At which pressure does the volume per atom of KCaNbWO6 (F-43m) reach 12.354 Å³, within 0.030 Å³? Calculations with r2SCAN in VASP 6.6.1 are used to find it. Calculations are limited to 0, 2.5, 5, 7.5 and 10 GPa.

Starting at 0 GPa gives 12.497 Å³. The current value is too high. Since pressure lowers the volume per atom, the next run uses 5 GPa, which gives 12.212 Å³. From the last two runs, a linear estimate gives roughly 2.5 GPa. The closest setting that can be used is 2.5 GPa. It yields 12.350 Å³. That meets the target of 12.354 Å³. Search complete.